Calculations with r2SCAN in the unnamed plane-wave code were used to determine at which biaxial strain in the (110) plane the electronic permittivity of Ga2TeS2 (I4_1md) came to 5.859, within 0.010. Runs could be performed only at -0.75, 0, +0.75 and +1.5 %.

The first run, at 0 %, gave 5.832.

The value was too low. Since one run alone did not show which way to go, a second run followed at -0.75 %, giving 5.894. Although the target of 5.859 fell between the results for the neighbouring settings -0.75 % and 0 %, both missed it by more than the tolerance. The best of them was 0 %, which gave 5.832. A linear estimate put the target at about -0.33 %.